Using HSE06@PBE calculations in GPAW, one crystal at a time, we look among 16 crystals of four elements for a band gap of 5.3 eV, within 0.2 eV. We start from structures that had already been relaxed with PBE.

We begin with the mean atomic mass, already known for each candidate and collected in the table.

| candidate | structure | mean atomic mass (u) |
|---|---|---|
| CsRbLi4I6 | C2/m | 84.0 |
| KNaZn2F6 | Fm-3m | 30.7 |
| ZnGa4CdO8 | F-43m | 41.8 |
| Cs2SnICl5 | I4mm | 76.5 |
| LaNbGe2O6 | Amm2 | 47.3 |
| CdW2SnO8 | P2 | 60.6 |
| Ba2TaBiO6 | R-3 | 76.1 |
| Zr2SiGeO8 | R3m | 34.3 |
| LiNb2HO6 | R3 | 29.0 |
| HfSi2GeO8 | I-4m2 | 36.3 |
| Cs4NbBiBr12 | R-3m | 99.6 |
| Zn2CdSnO4 | Pm | 53.2 |
| Ba2YInTe5 | Cmc2_1 | 124.0 |
| GaInCd2O5 | P6_3/mmc | 54.4 |
| Rb2PdBiAs | Amm2 | 112.3 |
| MgCdC2O6 | R-3 | 25.7 |

Earlier results for crystals of four elements show that mean atomic mass and band gap mostly move in opposite directions, so that a higher mean atomic mass tends to go with a smaller value of band gap. We use this to guide the choice among the candidates. The search opens with Rb2PdBiAs, whose band gap is 0.9 eV. That falls short, so we pick a candidate with a lower mean atomic mass, namely HfSi2GeO8 (36.3 u), which yields 2.9 eV. Since the result is too low, we choose LiNb2HO6, whose mean atomic mass of 29.0 u is lower. The calculation gives 4.9 eV. If the last two results are joined by a straight line, the target falls at a mean atomic mass of about 27.5 u. The remaining candidate closest to this is MgCdC2O6, with 25.7 u, and we find 5.4 eV. This crystal is therefore the one we were looking for.